Calculations with PBEsol, run in VASP 6.6.1, can tell us at which strain along [001] under uniaxial stress the mean nearest-neighbour distance of Al2NiRu (P4/mmm) comes to 2.5414 Å, within a tolerance of 0.0005 Å. It helps to keep in mind that the calculations cover just 0, +1.2, +2.4 and +3.6 %, and nothing beyond these settings.

The first run, at 0 %, gives 2.5342 Å.

It is known that stretching a crystal usually moves its atoms apart. Because the result obtained so far is too low, the next run uses +2.4 %, and it yields 2.5413 Å. With this, the target of 2.5414 Å is met within the tolerance, and no further runs are needed.